I want to find which of 12 films that contain niobium has a work function of 4.519 eV, within 0.040 eV. I calculate the work function for one candidate at a time with PBE in GPAW.

Earlier calculations give the following mean nearest-neighbour distances for the candidates:

| candidate | crystal structure | film | mean nearest-neighbour distance (Å) |
|---|---|---|---|
| NbSiC2(11-20) | R3m | 9.6 Å | 1.92 |
| TaNbC(11-20) | P3m1 | 7.8 Å | 2.13 |
| NbVAsP(100) | Imm2 | 10.0 Å | 2.44 |
| TiNbGe4(110) | F222 | 6.6 Å | 2.56 |
| NbN(11-20) | WC type | 5.9 Å | 2.12 |
| NbAs2(010) | C2/m | 6.8 Å | 2.57 |
| NbW(010) | Cmme | 4.6 Å | 2.67 |
| TiTaNbC3(010) | Imm2 | 4.4 Å | 2.14 |
| Ta2Nb3C5(001) | – | 11 Å, Ta at the surface | 2.18 |
| NbVC2(10-10) | R-3m | 5.3 Å | 1.97 |
| TaNbN2(100) | Amm2 | 4.4 Å | 2.11 |
| TaNbC2(0001) | – | 9 Å, Ta at the surface | 2.10 |

For films that contain niobium, earlier results suggest that when the mean nearest-neighbour distance is larger, the work function is mostly larger as well. That guides my next pick.

First run: NbAs2(010), with a work function of 4.474 eV.

That falls short, so I went to a larger mean nearest-neighbour distance with NbW(010) (2.67 Å): 4.509 eV.

Close enough to 4.519 eV. This is the one.